## Matching a wanted lattice parameter c for SiGeSn2O8 (Cmmm) by adjusting the pressure

We want the pressure at which SiGeSn2O8 (Cmmm) has a lattice parameter c of 5.995 Å, to within 0.002 Å. The runs use PBEsol in the unnamed plane-wave code. The available settings are 0, 2, 4 and 8 GPa. There are no runs at any other setting.

First run, at 0 GPa: 6.013 Å.
We know that pressure usually shortens the lattice parameters. With the current value too high, that points to 2 GPa, and the run there gives 6.002 Å.
On a straight line through the last two results, the target sits at about 3.3 GPa. At 4 GPa, the nearest setting, we get 5.990 Å.
The search ends without a match. The target of 5.995 Å falls between the results for 2 GPa and 4 GPa, which are neighbours, but both miss the tolerance. 4 GPa comes closest with 5.990 Å. Interpolating linearly gives about 3.2 GPa for the target.

Here are all the runs from above, in the order they were done.

| pressure (GPa) | c (Å) |
|---|---|
| 0 | 6.013 |
| 2 | 6.002 |
| 4 | 5.990 |